Our task is to locate the pressure that brings the lattice parameter c of Hf2TiVO8 (Pmm2) to 9.801 Å, within 0.008 Å, by means of PBEsol calculations in SIESTA 5.4.2. The admissible settings for a run are 0, 1.5, 3 and 4.5 GPa. No other values can be treated.

The calculation at 3 GPa, our starting point, gives 9.858 Å. As the value found so far is too high and pressure usually shortens the lattice parameters, the search continues with 4.5 GPa. The result at this setting is 9.806 Å. The result is within the tolerance, so the target of 9.801 Å is met and no further runs are needed.